Screening crystals of two elements for a target volume per atom

Among 13 crystals of two elements, one with a volume per atom of 30.9 Å³, within 0.7 Å³, is sought. Calculations use optB86b-vdW in VASP, one candidate per run. The candidates, with their known mean atomic mass:

| candidate | structure | mean atomic mass (u) |
|---|---|---|
| BAs | zinc blende | 43 |
| CdO | rock salt | 64 |
| MgI2 | CdI2 type | 93 |
| BN | P6_3/mmc | 12 |
| BaO2 | I4/mmm | 56 |
| SiSe2 | fluorite | 62 |
| GaS | P6_3/mmc | 51 |
| GaAs | wurtzite | 72 |
| Au2Pb | cubic Laves | 200 |
| InTe | I4/mcm | 121 |
| SnSe | Pnma | 99 |
| GaSb | zinc blende | 96 |
| GeSe | R3m | 76 |

Among crystals of two elements, a higher mean atomic mass has mostly gone with a larger volume per atom in earlier results. The search uses this to choose candidates.

The search starts with GaAs: volume per atom is 23.2 Å³. SnSe follows, chosen for its higher mean atomic mass of 99 u. Result: 27.0 Å³. Linear estimate: mean atomic mass near 127 u. The nearest remaining candidate, InTe (I4/mcm) at 121 u, gives 31.9 Å³. The results and the guiding rule place the required mean atomic mass between 99 u and 121 u, for a target of 30.9 Å³. No remaining candidate has a mean atomic mass in that range, so the search ends here. The nearest value obtained was 31.9 Å³, for InTe (I4/mcm).